### Which of the crystals that contain lead has the wanted minimum direct gap

The target is a minimum direct gap of 0.4 eV, with a tolerance of 0.1 eV. The candidates are 15 crystals that contain lead. The minimum direct gap comes from HSE06@PBE calculations in GPAW 26.7.0, one crystal at a time. All calculations start from structures that had been relaxed with rev-vdW-DF2. Each candidate is listed below with its mean atomic mass, which is already known.

```
candidate  structure  mean atomic mass (u)
CaPb2I6         P3m1                   135
CdPbSe2          R3m                   119
GePbS2        Pmc2_1                    86
SnPbTeS          R3m                   121
Ag2PbSbI        P3m1                   134
Pb4Te2SeS         Pm                   149
ZnPbSe2          R3m                   108
PbHClO          Pnma                    65
SnPbTeSe         R3m                   133
GePbO2        Cmc2_1                    78
PbO           Pmn2_1                   112
Pb2SO          P-4m2                   116
Pb2Bi2Se5      P-3m1                   136
BaPbO2          Pma2                    94
HgPbSe2          R3m                   141
```

The choice is guided by earlier results for crystals that contain lead. In these, a higher mean atomic mass mostly comes with a smaller minimum direct gap.

1. The first candidate is Pb2SO. Its minimum direct gap comes out at 1.1 eV.
2. Too high. SnPbTeSe is chosen next for its higher mean atomic mass of 133 u. The result is 0.4 eV.

That is close enough to 0.4 eV. This crystal is the one looked for.